The search concerns SnS2 (CdI2 type) and asks which number of layers brings its band gap to 2.965 eV, within 0.010 eV. The answer is obtained from PBE0@PBE calculations in GPAW 26.7.0. Prior to these calculations, the structures had been relaxed with PBE+D3(BJ). Calculations are available only at 1, 2, 3 and 5 layers.

The first run, at 5 layers, gives 2.883 eV.

A value that is too low at the very edge of the range leaves only one direction open. Accordingly, 3 layers is tried next, with a result of 2.958 eV. This lies within the tolerance, and no further runs are required.